The target is a work function of 4.06 eV for HfWN2 (P-6m2), within 0.01 eV. The setting to vary is thickness of a film with (11-20) faces. Each run uses PBEsol in the unnamed plane-wave code. The settings at which a calculation may be performed are restricted to 4.4, 5.8, 7.3 and 8.8 Å.

A first calculation at 8.8 Å gives 4.26 eV. The first value was too high. It came from a setting at the end of the range. Every other setting lies on the same side. We try 7.3 Å and get 4.25 eV. Progress, but not enough. The next run goes further, to 5.8 Å. The result is 4.15 eV. The last change helped but fell short. Continue in the same direction to 4.4 Å. There the value is 4.06 eV. The target is met within the tolerance. That ends the search after four runs.

The table below lists every run. The runs appear in the order in which they were made.

\begin{tabular}{lr}
\hline
thickness (Å) & work function (eV) \\
\hline
8.8 & 4.26 \\
7.3 & 4.25 \\
5.8 & 4.15 \\
4.4 & 4.06 \\
\hline
\end{tabular}